Screening crystals with the zinc-blende structure by minimum direct gap

We search 10 crystals with the zinc-blende structure for a minimum direct gap of 4.5 eV within 0.2 eV, calculating each candidate separately with LDA in the unnamed code.

The following table lists the volume per atom for each candidate, taken from earlier calculations.

| candidate | volume per atom (Å³) |
|---|---|
| InP | 24.73 |
| BN | 5.74 |
| BeS | 13.79 |
| BeTe | 21.42 |
| BeSe | 16.40 |
| AlN | 10.23 |
| BP | 11.32 |
| BAs | 13.25 |
| GaAs | 21.99 |
| CdTe | 32.91 |

In earlier results, crystals with the zinc-blende structure whose volume per atom is larger mostly show a minimum direct gap that is smaller. The choice of candidates relies on this. For BP, the first candidate, the calculation yields 3.4 eV. That is too low, so the next candidate has a smaller volume per atom: BN, at 5.74 Å³. It gives 8.8 eV. The last two results, joined by a straight line, point to a volume per atom of about 10.18 Å³. Of the candidates left, AlN lies closest with 10.23 Å³. It gives 4.4 eV. This crystal reaches the target of 4.5 eV within the tolerance, and the search stops.